On the pressure needed for a given lattice parameter a in Na2HgGeO4 (Pmm2)

Which pressure gives Na2HgGeO4 (Pmm2) a lattice parameter a of 2.998 Å, within 0.002 Å, is determined here by calculations with PBE in SIESTA. Runs could be performed at 0, 1.5, 3 and 4.5 GPa and at no other settings.

Starting at 1.5 GPa, the value obtained is 3.023 Å. Here the value was too high, and pressure usually shortens the lattice parameters. The next setting chosen on that basis was 3 GPa, giving 3.010 Å. A straight line through the last two runs reaches the target at about 4.4 GPa. The nearest available setting is 4.5 GPa, which gives 2.998 Å. That result is within the tolerance, and no further runs were needed.